Which of the films with (110) faces has the wanted electron affinity

We are looking for an electron affinity of 1.61 eV, within 0.10 eV, among 12 films with (110) faces. The electron affinity is calculated for one crystal at a time, with HSEsol in VASP. A relaxation with PBEsol provided the crystal structures for these calculations. We start from the band gap of the candidates, which earlier calculations provide:

```
candidate      crystal structure                    film  band gap (eV)
CaCl2(110)              fluorite                   4.7 Å          5.962
InTe(110)                   C2/m                   8.3 Å          0.867
In2SbAs(110)                   –  9 Å, Sb at the surface          1.243
MgSiAs2(110)               I-42d                   4.2 Å          1.708
Sc2Ga3N5(110)                  –  8 Å, Sc at the surface          1.526
CdGeAs2(110)                   –  8 Å, As at the surface          1.137
GaCuSe2(110)               I-42d                   4.0 Å          2.810
NaI(110)               rock salt                   6.8 Å          3.932
ZnS(110)                       –  10 Å, S at the surface          3.575
HgTe(110)            zinc blende                   9.2 Å          1.213
NaCl(110)              rock salt                  21.8 Å          5.692
PbSe(110)              rock salt                   8.6 Å          1.587
```

To choose the next candidate, we use a trend from earlier results for films with (110) faces: where the band gap is larger, the electron affinity is mostly smaller. As a first try we take GaCuSe2(110). The calculated electron affinity is 3.47 eV. That's above the target. Next is CaCl2(110), whose band gap is larger at 5.962 eV, and it gives 1.60 eV. So this crystal is the one we were looking for.